The question for SiO2 (P1) is which biaxial strain in the (001) plane puts its effective electron mass at 2.87 mₑ, allowing 0.10 mₑ either way. We find out with LDA calculations in CP2K. The crystal structures had been relaxed with PBEsol before these calculations. Calculations were possible only at -1, 0, +1 and +2 %.

Our first run is at -1 %, and it comes out at 3.76 mₑ. With the first run at an extreme setting and its value too high, every remaining setting lies on one side of it. Of these, we take 0 % next, and it gives 2.91 mₑ. That is close enough to the target of 2.87 mₑ, and the search stops after two runs.